Selection of crystals of three elements by maximum zone-centre phonon frequency without LO shift

The search seeks, among 10 crystals of three elements, one with a maximum zone-centre phonon frequency without LO shift of 352.9 cm⁻¹ to within 20.0 cm⁻¹, calculating each candidate in turn with PET-OMat-S in UPET.

For each candidate, the mean nearest-neighbour distance from earlier calculations is as follows.

```
candidate     structure  mean nearest-neighbour distance (Å)
K2CdCl4          I4/mmm                                 2.75
MoSnO4           I4_1md                                 2.05
VWC              Pna2_1                                 2.05
MnRu3O8            C2/m                                 1.94
Ge2Bi2Te5            Cm                                 2.86
PdMoSi     half-Heusler                                 2.56
Cu3SbP             Pmm2                                 2.40
Li3AuSe2           Cmme                                 2.40
TiAl2Mo          P4/mmm                                 2.75
InMoO4             Cmmm                                 2.00
```

In earlier results for crystals of three elements, those with a larger mean nearest-neighbour distance mostly showed a lower maximum zone-centre phonon frequency without LO shift. Candidates are chosen with this in mind.

The first calculation, of PdMoSi, yields 223.5 cm⁻¹. Since the value is too low, Cu3SbP follows, with its smaller mean nearest-neighbour distance of 2.40 Å. The result is 339.8 cm⁻¹. This meets the target of 352.9 cm⁻¹ within the tolerance, so the crystal is the one looked for.